The runs below search for the biaxial strain in the (100) plane that gives MgWO4 (P2/c) a density of 6.644 g/cm³, allowing 0.009 g/cm³ either way. They were done with AM05 in SIESTA. Within this data set, results can only be looked up at -0.8, 0, +0.8 and +1.6 %.

A first run is made at -0.8 %. It gives 6.818 g/cm³. Because stretching a crystal usually lowers its density, a value that is too high tells us which side to search next. The next setting is 0 %, with a result of 6.760 g/cm³. From a straight line through the last two points, the target lies at about +1.60 %. The run at +1.6 %, which is closest to that, gives 6.643 g/cm³. This is within the tolerance, and the search ends after three runs.